A search of crystals of space group P4/mmm for a prescribed elastic constant C44

The aim is to identify, among 12 crystals of space group P4/mmm, a crystal with an elastic constant C44 within 5.00 GPa of 66.74 GPa. The elastic constant C44 is obtained with PET-OMAD-S in UPET 0.3.1 for a single candidate at a time.

The table below gives, for each candidate, the volume per atom obtained in earlier calculations.

| candidate | volume per atom (Å³) |
|---|---|
| ZrTiCN | 10.98 |
| InAg6Au | 17.19 |
| TaAlRu2 | 14.34 |
| LaMg4Si3 | 20.97 |
| Cs2InAuCl6 | 28.39 |
| VPt | 13.75 |
| TiTaNbAl5 | 15.99 |
| RbLiH2 | 18.91 |
| TaNbCN | 10.72 |
| RbKH2 | 24.17 |
| LuBi2IO4 | 17.84 |
| Sc2AlInN4 | 10.96 |

Among crystals of space group P4/mmm, a larger volume per atom has generally gone together with a lower elastic constant C44 in earlier results, and the search makes use of this. The first candidate is ZrTiCN, for which the elastic constant C44 comes out as 128.11 GPa. Since the value is too high, InAg6Au is calculated next, its volume per atom (17.19 Å³) being larger. The result is 45.28 GPa. The last two results, joined by a straight line, suggest a volume per atom of about 15.58 Å³. Among the candidates not yet calculated, TiTaNbAl5 (15.99 Å³) is closest. It gives 89.10 GPa. The search is concluded with a negative result. According to the results so far and the rule applied, the volume per atom of the sought crystal ought to lie in the interval from 15.99 Å³ to 17.19 Å³. Every untried candidate lies outside it. The closest value recorded is 45.28 GPa, for InAg6Au.